Which strain along [0001] under uniaxial stress brings the mean nearest-neighbour distance of ZnS (P6_3mc) to 2.3623 Å, give or take 0.0006 Å? The answer comes from PBE calculations in VASP. The data set covers -1, 0, +1 and +2 % and no intermediate settings.

A first calculation at 0 % yields 2.3577 Å. So far the result is too low, and stretching a crystal usually moves its atoms apart. This points to +2 % as the next setting. It gives 2.3621 Å. Since this lies within the tolerance of the target, no further runs are needed.